We want to find the strain along [010] under uniaxial stress at which Al4AsP3 (Cm) has a minimum direct gap of 1.536 eV, give or take 0.020 eV. To find it, we run PBE calculations in VASP 6.6.1. The available settings are limited to -3.6, -2.4, -1.2 and 0 %.

Starting at -1.2 %, the result is 1.644 eV. Since the value is too high and one run shows no direction, we add a run at 0 %. It comes out at 1.722 eV. A straight line through the last two runs reaches the target at about -2.9 %. The nearest setting available is -2.4 %, which gives 1.542 eV. The result falls within the tolerance, so the search is finished after three runs.